For Cd5Se2S3 (R3m), the question is at which biaxial strain in the (0001) plane the density reaches 5.30 g/cm³, within 0.01 g/cm³. Calculations with Stillinger-Weber in LAMMPS answer it one run at a time. Only the following settings can be computed: -1, 0, +1 and +2 %.

At 0 %, the starting point, the result is 5.22 g/cm³. The value so far is too low. Since stretching a crystal usually lowers its density, the next setting to try is -1 %, on the side this points to. It gives 5.30 g/cm³. This result is within the tolerance, which brings the search to an end.